The aim is to find the pressure giving Ba2HfO4 (I4/mmm) a band gap of 3.374 eV, accurate to 0.005 eV. Each run is a PBEsol calculation in GPAW 26.7.0. Only the settings 0, 4, 8 and 12 GPa are available for runs.

At 4 GPa, the first value obtained is 3.338 eV. That falls short of the target. To find out which way to go, we add a run at 0 GPa, and it gives 3.372 eV. The result lies within the tolerance, which ends the search after two runs.